## Finding the right biaxial strain in its plane for a chosen film height in CdI2 (single layer)

We look for the biaxial strain in its plane that gives CdI2 (single layer) a film height of 3.42 Å, within 0.01 Å. Each run is a PBEsol calculation in VASP. Runs were possible at a fixed set of settings only. These were -3, -1.5, 0, +1.5 and +3 %.

We start at -1.5 %. The result is 3.47 Å.

The result is above the target. We need a second point to learn the direction. At -3 %, we get 3.53 Å.

Draw a straight line through the last two points. It reaches the target near -0.2 %. At 0 %, the nearest option, the result is 3.42 Å.

That is within the tolerance, and the search ends.